Of 12 crystals that contain molybdenum, one is sought whose shear modulus comes to 67 GPa, within 4 GPa. Each candidate is calculated in turn with PET-MAD-S 1.6 in UPET 0.3.1. Each candidate's volume per atom, as found in earlier calculations, appears in the table below.

| candidate | volume per atom (Å³) |
|---|---|
| Ru3Mo3P2 (Pm) | 14.258 |
| Nb2RuMo (P4/mmm) | 16.339 |
| NbMo3N4 (P-6m2) | 10.237 |
| Hf2WMoN4 (P-6m2) | 10.610 |
| NbMoS4 (Pmn2_1) | 18.764 |
| NaMoSe3 (cubic perovskite) | 24.812 |
| TaWMo3P5 (P3m1) | 14.697 |
| Nb2Mo3 (I4/mmm) | 16.636 |
| TaMo2CN2 (P3m1) | 10.492 |
| Hf3Ti2MoN6 (P-62m) | 10.492 |
| WMoAs2P2 (Cm) | 16.049 |
| TaPtMo2 (P4_2/mmc) | 16.004 |

Earlier results for crystals that contain molybdenum show that those with a larger volume per atom mostly have a lower shear modulus. This guides the choice among the candidates.

The search starts with Hf2WMoN4, which gives 163 GPa. The value is too high. With a larger volume per atom of 18.764 Å³, NbMoS4 is next and gives 68 GPa. Its result meets the target of 67 GPa within the tolerance, and the search among the crystals ends.